Among 14 crystals that contain tungsten, we look for one with a maximum zone-centre phonon frequency without LO shift of 425.7 cm⁻¹, within 20.0 cm⁻¹. Each candidate is calculated in turn with r2SCAN in GPAW 26.7.0.

Previous calculations supply the following values of volume per atom:

<table>
<tr><th>candidate</th><th>structure</th><th>volume per atom (Å³)</th></tr>
<tr><td>CuW</td><td>P4/nmm</td><td>14.08</td></tr>
<tr><td>WSi2</td><td>I4/mmm</td><td>13.48</td></tr>
<tr><td>TaW3</td><td>Cu3Au type</td><td>16.85</td></tr>
<tr><td>ReW</td><td>Cmmm</td><td>15.35</td></tr>
<tr><td>TaW</td><td>Cmmm</td><td>16.87</td></tr>
<tr><td>WC</td><td>WC type</td><td>10.40</td></tr>
<tr><td>WMo2</td><td>CdI2 type</td><td>15.78</td></tr>
<tr><td>PtW2</td><td>fluorite</td><td>18.41</td></tr>
<tr><td>WGe2</td><td>I4/mmm</td><td>15.06</td></tr>
<tr><td>TiAl6W</td><td>P4/mmm</td><td>15.17</td></tr>
<tr><td>WSiC2</td><td>P3m1</td><td>11.65</td></tr>
<tr><td>WAs</td><td>I4_1md</td><td>16.25</td></tr>
<tr><td>WSi2</td><td>P6_422</td><td>13.40</td></tr>
<tr><td>AlW</td><td>Cmmm</td><td>15.24</td></tr>
</table>

Within crystals that contain tungsten, earlier results link a larger volume per atom to a lower maximum zone-centre phonon frequency without LO shift in most cases. This points the search to the next candidate.

For WAs, calculated first, the result is 281.1 cm⁻¹. The last value is too low. A smaller volume per atom points to CuW, at 14.08 Å³, which gives 224.7 cm⁻¹. The result for CuW moved away from the target, against the rule of thumb. So the volume per atom is not all that counts, and the search continues. Since the value falls short of the target, WSiC2 follows, with a smaller volume per atom of 11.65 Å³. It yields 778.2 cm⁻¹. The last two results, joined by a straight line, reach the target at a volume per atom of about 13.20 Å³. Next comes WSi2 (P6_422), the closest left at 13.40 Å³, which gives 420.1 cm⁻¹. The search stops here, since this crystal meets the requirement. It took four runs.